Band gap of Si5GeN8 (I-4) and the biaxial strain in the (100) plane required for a given value

Calculations with optB88-vdW in SIESTA are carried out at several values of the biaxial strain in the (100) plane until the band gap of Si5GeN8 (I-4) lies within 0.1 eV of 3.2 eV. All structures used here had first been relaxed with r2SCAN. The settings open to calculation are restricted to 0, +1.5, +3 and +4.5 %.

At 0 %, the starting point, the result is 3.7 eV. At the extreme setting used first, the value was too high. This leaves only the settings on one side to be tried. The run at +3 % gives 3.5 eV. The previous step moved towards the target without reaching it. Continuing to +4.5 % yields 3.3 eV. The result meets the target within the tolerance, and the search stops here, after three runs.